Calculations with PW91 in ABINIT 10.8.3 serve to find the strain along [001] under uniaxial stress that brings the volume per atom of NbAl3 (I4/mmm) to 16.346 Å³, to within 0.020 Å³. Calculations are available only at 0, +1.2, +2.4 and +3.6 %, so the answer must be chosen from these settings.

The search begins at 0 % with a value of 16.067 Å³. The value so far is too low. Since stretching a crystal usually gives it more volume, the next run uses +2.4 %, which gives 16.356 Å³.

The result is within the tolerance, which ends the search after two runs. Interpolation between the runs puts the exact value of 16.346 Å³ at about +2.32 %.